Sought is the strain along [11-20] under uniaxial stress that brings the volume per atom of TaSi5SnC5 (P3) to 12.27 Å³, to within 0.02 Å³, as calculated with PET-OMat-S in UPET. The setting must be one of -3, -1.5, 0, +1.5 and +3 %, as no other runs are possible.

A first calculation at 0 % yields 12.37 Å³.

Next step: -1.5 %, chosen because the value is too high and stretching a crystal usually gives it more volume. This run gives 12.28 Å³. The search therefore ends here, after two runs, with a result close enough to 12.27 Å³.